### Locating a prescribed effective electron mass among crystals that contain aluminium

Among 10 crystals that contain aluminium, a crystal is sought whose effective electron mass lies within 0.020 mₑ of 0.159 mₑ. The effective electron mass is obtained candidate by candidate from mBJ calculations in VASP. The structures used here were relaxed beforehand with PBEsol. For each candidate, the minimum direct gap has been determined in earlier calculations. These values are as follows.

```
candidate   structure  minimum direct gap (eV)
Al2O3            C2/m                    6.687
LiAlO2       P4_12_12                    6.929
ScAlBi2O6      P4/mmm                    2.175
AlIn2AsP2       I-4m2                    1.778
GaAl3As4         P3m1                    1.888
AlGaCu2O4        P2/m                    1.795
AlGa3AsP3         R3m                    2.342
YAl3O6             R3                    6.767
Lu2ScAlO6      P4/mmm                    4.487
AlGa2InSb4         Cm                    0.595
```

Earlier results for crystals that contain aluminium show that those with a larger minimum direct gap mostly have a larger effective electron mass, and this guides the choice of candidates.

1. The search started from AlGa3AsP3, for which the calculated effective electron mass is 0.367 mₑ.
2. Since the value exceeds the target, the next candidate was chosen with a smaller minimum direct gap. This is AlGa2InSb4, at 0.595 eV, and the result was 0.062 mₑ.
3. The last two results, taken on a straight line, point to a minimum direct gap of approximately 1.151 eV. This is best matched among the remaining crystals by AlIn2AsP2, with 1.778 eV. The result was 0.145 mₑ.

This crystal is therefore the one sought, and the search is concluded after three runs.